## Finding the share of Mg replaced by Cd at which MgCl2 (CdI2 type) reaches a target band gap

Question: at which share of Mg replaced by Cd does the band gap of MgCl2 (CdI2 type) reach 3.76 eV, within 0.10 eV? Calculations with PBE+D3(BJ) in VASP answer it. Runs are possible only at 0, 33.3, 66.7 and 100 %.

We start at 0 % and get 5.57 eV. The first run uses the setting at one end of the range and gives a value that is too high. Only settings on one side remain, so 66.7 % comes next. It gives 3.74 eV. With this result inside the tolerance, the search ends. It takes two runs in all.